To establish the pressure at which the density of ZrRu3C (Pm-3m) equaled 10.191 g/cm³ to within 0.010 g/cm³, a series of PBEsol calculations was run in Quantum ESPRESSO 7.5. Only the settings 0, 2, 4 and 6 GPa were available for the calculations.

The starting point was 2 GPa, with a result of 10.256 g/cm³.

The result was too high, so the next setting was taken on the side indicated by the relation that pressure raises the density. 0 GPa was then calculated, giving 10.185 g/cm³.

This value fell within the tolerance, so the search was concluded after two runs.

Interpolating between the runs gave about 0.17 GPa as the setting for exactly 10.191 g/cm³.